## Finding the pressure that gives ZnSiN2 (Pna2_1) a target change in volume per atom

The task is to find the pressure at which ZnSiN2 (Pna2_1) has a change in volume per atom of -7.43 %, to within 0.30 %. The calculations use LDA in SIESTA 5.4.2. We can only run the calculation at the following settings: 5, 10, 15 and 20 GPa.

The first run, at 5 GPa, gives -2.10 %. With the first run at one end of the range giving too high a value, the search can only continue toward the other end. The next step is 15 GPa, which yields -5.71 %.

A linear estimate from the last two runs puts the target near 19.8 GPa. We run at 20 GPa, the closest available setting, and get -7.28 %. With this, we are within the tolerance of the target, and no further runs are needed.

The table below lists every run described above, in the order in which it was made.

| pressure (GPa) | change in volume (%) |
|---|---|
| 5 | -2.10 |
| 15 | -5.71 |
| 20 | -7.28 |